Matching a wanted minimum direct gap for PbS (rock salt) by adjusting the biaxial strain in the (001) plane

We want the biaxial strain in the (001) plane at which PbS (rock salt) has a minimum direct gap of 0.38 eV, to within 0.01 eV. The runs use PBE in GPAW 26.7.0. All structures were first relaxed with r2SCAN. The calculations here then started from them. The available settings are -1.5, 0, +1.5 and +3 %. There are no runs at any other setting.

We start at 0 %. That gives 0.48 eV.
-1.5 % next, since the result is too high and a single run shows no direction. It gives 0.38 eV.
That is close enough to 0.38 eV, within the tolerance, so the search ends after two runs.